At which biaxial strain in the (001) plane does Ca2ZnN2 (I4/mmm) have a c-axis lattice thermal conductivity at 300 K of 14.8 W/(m K), within 0.1 W/(m K)? Calculations with PBEsol in VASP 6.6.1 provide the answer. We cannot choose the setting freely, because runs are possible only at -0.8, 0, +0.8 and +1.6 %.

A first calculation at 0 % yields 14.0 W/(m K). Too low, then. To learn which way to go, a second run is made at +1.6 %, and it gives 11.9 W/(m K). The linear estimate from the last two runs is about −0.61 %. The nearest available setting is −0.8 %, and there the value is 14.8 W/(m K). This result is close enough to the target of 14.8 W/(m K), and the search stops after three runs.